We seek, among 13 crystals that contain molybdenum, one with a transverse speed of sound of 3.9 km/s (tolerance 0.1 km/s). Candidates are calculated one by one with PET-MAD-S 1.6 in UPET. We begin with the volume per atom of each candidate, known from earlier calculations.

| candidate | volume per atom (Å³) |
|---|---|
| Ti2WMoC4 (C2/m) | 10.213 |
| TaW2Mo3 (P4/mmm) | 16.172 |
| Al3Mo4 (P6/mmm) | 14.934 |
| NbMo2N3 (P6_3/mmc) | 10.281 |
| Hf2Mo2CN3 (R-3m) | 11.179 |
| WMoC (R3m) | 12.264 |
| ZrTi2MoN4 (R3m) | 10.281 |
| HfMo2N3 (C2/m) | 10.677 |
| TiW2MoGe8 (Pm) | 15.818 |
| NbMo (CsCl type) | 16.853 |
| TiTaMo2 (Heusler) | 16.445 |
| Ti3MoN2 (Imm2) | 12.284 |
| Rh9Mo (P-6m2) | 13.972 |

In earlier results for crystals that contain molybdenum, the volume per atom and transverse speed of sound mostly move in opposite directions, a larger volume per atom going with a lower transverse speed of sound. This shapes the choice.

We begin with Rh9Mo, which gives 3.0 km/s. Too low. We therefore take Hf2Mo2CN3, whose volume per atom is smaller (11.179 Å³), and obtain 3.5 km/s. The value is too low. Moving to a smaller volume per atom, Ti2WMoC4 (10.213 Å³) gives 4.2 km/s. A linear estimate from the last two results gives a volume per atom of roughly 10.627 Å³. The closest remaining candidate is HfMo2N3, at 10.677 Å³, which gives 4.0 km/s. We have found the crystal matching 3.9 km/s, after four runs.